To find the strain along [11-20] under uniaxial stress that brings the uniaxial stress of SiGe (P6_3/mmc) to 2.42 GPa (within 0.30 GPa), a series of PBEsol calculations was run in GPAW. Runs are available only at -2.4, -1.2, +1.2 and +2.4 %.

Run 1 was made at -1.2 % and gave -1.82 GPa.

So far the value is too low, and more stretching needs more tensile stress. On that basis +2.4 % is next. Outcome: 3.29 GPa.

The runs at -1.2 % and +2.4 % fall on either side of the target. At +1.2 %, in between, the value is 1.69 GPa.

The search ends without a match. The target of 2.42 GPa lies between the results for +1.2 % and +2.4 %, two neighbouring settings, but neither is within tolerance. The closest is +1.2 %, with 1.69 GPa. A straight line between the two results reaches the target at about +1.7 %.